This section follows a search for the pressure that gives Ni3Ir5Ge4 (Pmm2) a lattice parameter a of 3.9709 Å, within 0.0010 Å, the lattice parameter a being calculated with PBEsol in the unnamed plane-wave code. Runs are possible at no settings other than 0, 2, 4 and 6 GPa, so the question can be answered only to within the spacing of this set.

At 0 GPa, the starting point, the result is 3.9776 Å. It is known that pressure usually shortens the lattice parameters. With the current value too high, this fixes the side on which the search must continue, and the run with 2 GPa returned 3.9708 Å. This meets the target 3.9709 Å within the tolerance, which concludes the search after two runs. Interpolating between the runs, one would reach exactly 3.9709 Å at about 1.97 GPa.